## Which of the crystals of space group C2 has the wanted formation energy

Among 10 crystals of space group C2, which has a formation energy of -3.02 eV/atom? We accept a deviation of 0.09 eV/atom. The formation energy comes from LDA calculations in SIESTA, one candidate at a time. The mean nearest-neighbour distance of every candidate is known from earlier calculations. The table lists them.

| candidate | mean nearest-neighbour distance (Å) |
|---|---|
| TaNb3P4 | 2.5031 |
| ZrHfTi4N6 | 2.1103 |
| SiO2 | 1.6165 |
| Li2Ga2TeS3 | 2.3487 |
| MgZnSi2Sb2As2 | 2.4697 |
| Zn2Cd4TeS5 | 2.4184 |
| Mg2Ag4SiGeTe8 | 2.6319 |
| Ga2Cu2TeS3 | 2.3050 |
| Cd2Sn2As3P | 2.5572 |
| Ga2Au2TeS3 | 2.3572 |

A guide for crystals of space group C2: when the mean nearest-neighbour distance is larger, the formation energy is mostly higher. Earlier results show this.

First comes Ga2Cu2TeS3, with a result of -0.53 eV/atom. The value is too high. Next comes SiO2, whose mean nearest-neighbour distance is smaller, at 1.6165 Å. It gives -3.04 eV/atom. The target was -3.02 eV/atom, and this crystal meets it. We stop after two runs.